The pressure at which the mean nearest-neighbour distance of NbS2 (P6_3/mmc) equals 2.4542 Å within 0.0020 Å is sought. Calculations are carried out with rev-vdW-DF2 in Quantum ESPRESSO. Calculations can be performed only at 0, 2, 4, 6 and 8 GPa.

A first calculation at 0 GPa yields 2.4795 Å. So far the result is too high. It is known that pressure usually brings the atoms closer together. The search is therefore moved to 2 GPa, and 2.4704 Å is obtained. From a linear estimate based on the last two results, the target is expected near 5.6 GPa. The closest setting that can be used is 6 GPa, where 2.4545 Å is obtained. Since 2.4545 Å, obtained at 6 GPa, is within the accepted tolerance, 6 GPa is taken as the result of the search.

All runs described above are listed in the table below in the order in which they were carried out.

```
pressure (GPa),mean nearest-neighbour distance (Å)
0,2.4795
2,2.4704
6,2.4545
```